Goal: the biaxial strain in the (001) plane at which the density of ZrHf3C2N2 (C2/m) reaches 11.71 g/cm³, within 0.04 g/cm³. Calculations with PBE in VASP answer this. The available settings are limited to -2.4, -1.2, 0, +1.2 and +2.4 %.

Starting at 0 % gives 11.51 g/cm³. The value so far is too low. Since stretching a crystal usually lowers its density, the next run used -2.4 %, which gave 11.92 g/cm³. A straight line through the last two results meets the target at about -1.2 %, so we run at the nearest available setting, -1.2 %, and get 11.71 g/cm³. This is within tolerance of the target, so the search ends.